A screen of sheets that contain chlorine for a given ionisation energy

Which of 9 sheets that contain chlorine has an ionisation energy of 6.881 eV, within 0.080 eV? We calculate the ionisation energy for one candidate at a time, with r2SCAN in GPAW. We already have the band gap for all candidates from earlier calculations. They are listed below.

```
candidate,band gap (eV)
Cd2I2BrCl,3.0
ZnPbCl6,2.2
VCrCl6,0.8
InCl3,4.6
ZrCl2,0.8
Cd2I3Cl,2.7
CoCl2,1.5
ScCl3,4.4
BiCl3,3.8
```

The band gap helps us here. In earlier results for sheets that contain chlorine, crystals with a larger band gap mostly also had a higher ionisation energy.

The first candidate is ZnPbCl6. Its ionisation energy comes out as 8.361 eV.

Too high. We need a smaller band gap, so we take VCrCl6 (0.8 eV). It gives 6.803 eV.

So this is the crystal we were looking for.